### Screening crystals that contain sulfur by volume per atom

Among 13 crystals that contain sulfur, we want one whose volume per atom is 28.98 Å³, within 0.40 Å³. The volume per atom is calculated for each candidate in turn, with PBE in the unnamed plane-wave code. The table gives the mean atomic mass of each candidate, which is known in advance.

| candidate | structure | mean atomic mass (u) |
|---|---|---|
| Mg2Hg2TeSe2S | Pm | 95.9 |
| Pb4Te2SeS | Pmm2 | 149.4 |
| ZnCd3Se3S | Pm | 83.9 |
| Sn2SeS | Fd-3m | 87.1 |
| V2Te2S | P-6m2 | 77.8 |
| Cd2SeS | Pmc2_1 | 84.0 |
| Cd4SnTe2S3 | I4mm | 92.0 |
| AlInHgSe2S2 | C2 | 80.6 |
| HfS2 | P2_1/c | 80.9 |
| KSbS2 | R-3m | 56.2 |
| Na4SiGeS5O | Cm | 30.7 |
| ZrHfTi2S8 | Amm2 | 51.8 |
| AuBiS2 | P-6m2 | 117.5 |

Earlier work on crystals that contain sulfur gives a useful rule of thumb: higher mean atomic mass, mostly larger volume per atom. That is what steers the next pick. For the first candidate, KSbS2, the volume per atom is 26.65 Å³. The result is below target, so a higher mean atomic mass is called for. V2Te2S has 77.8 u and comes out at 22.36 Å³. That went the wrong way. V2Te2S does not follow the rule of thumb, which tells us mean atomic mass is not all that counts. On with the search. Since the value is too low, we try AuBiS2, which has a higher mean atomic mass of 117.5 u. Result: 28.83 Å³. So this is the one, and the search ends here.